We have 9 crystals that contain germanium and want one whose band gap is 1.865 eV, plus or minus 0.070 eV. One candidate at a time, we calculate it with r2SCAN+D3(BJ) in GPAW. We took the structures as relaxed with PBE+D3(BJ) and then ran the calculations on them.

For each candidate the mean atomic mass is already available, as listed below.

| candidate | mean atomic mass (u) |
|---|---|
| GeSnSe2S2 (P2/m) | 68.90 |
| Ge2P2Te (P-3m1) | 66.96 |
| GeSnAs2 (P3m1) | 85.30 |
| SiGeN2F2 (Cmmm) | 27.79 |
| Ge2SeS3 (Cm) | 53.40 |
| GeSe2 (Ibam) | 76.86 |
| GeC (P6_3mc) | 42.32 |
| Ge2CO2 (I-4m2) | 37.85 |
| GeS2 (Ibam) | 45.58 |

So for crystals that contain germanium, the earlier results suggest a rule: when the mean atomic mass is higher, the band gap is mostly smaller. We use that to pick candidates.

1. Let's begin with Ge2P2Te. Its band gap is 0.000 eV.
2. The value is below the target, so we move to SiGeN2F2, with its lower mean atomic mass of 27.79 u. It gives 1.852 eV.

This result falls within the tolerance, which makes this crystal the one being looked for.